Problem: which of 12 crystals that contain zirconium has a transverse speed of sound of 3.751 km/s, within 0.050 km/s? The transverse speed of sound is calculated with PET-OMat-S in UPET, one candidate at a time. Previous calculations provide the mean nearest-neighbour distance of all candidates. They are collected in the following table.

| candidate | structure | mean nearest-neighbour distance (Å) |
|---|---|---|
| ZrTaCo4Si4 | Cmmm | 2.3511 |
| ZrZn2 | cubic Laves | 2.7707 |
| Zr2RuC | P6_3/mmc | 2.4373 |
| ZrHf3Ti2N6 | Pm | 2.1993 |
| ZrNb3N4 | R-3m | 2.2390 |
| ZrCr2N3 | P-3m1 | 2.1263 |
| Zr2HfTaNb2N6 | P3m1 | 2.2294 |
| ZrTi3Co4Sb4 | P-43m | 2.5643 |
| ZrRu3C | Pm-3m | 2.2146 |
| ZrTaSi2 | P4/mmm | 2.6251 |
| Li2ZrMoO6 | R3 | 1.9523 |
| Zr3WO8 | P-4m2 | 2.1159 |

The choice is guided by earlier results for crystals that contain zirconium: in these, a larger mean nearest-neighbour distance mostly comes with a lower transverse speed of sound. The first candidate is ZrCr2N3. Its transverse speed of sound comes out at 4.413 km/s. Too high. Next is a crystal with a larger mean nearest-neighbour distance, namely ZrTaCo4Si4 (2.3511 Å), which gives 3.431 km/s. A straight line through the last two results puts the target at a mean nearest-neighbour distance of about 2.2778 Å. Of the remaining candidates, ZrNb3N4 comes nearest (2.2390 Å). It gives 3.390 km/s. Against expectation, ZrNb3N4 moved the result away from the target. The mean nearest-neighbour distance alone does not determine the outcome. The search goes on. To raise the result, ZrHf3Ti2N6 is taken next, with a smaller mean nearest-neighbour distance of 2.1993 Å. It gives 3.727 km/s. The result is within the tolerance, so this is the crystal that was looked for.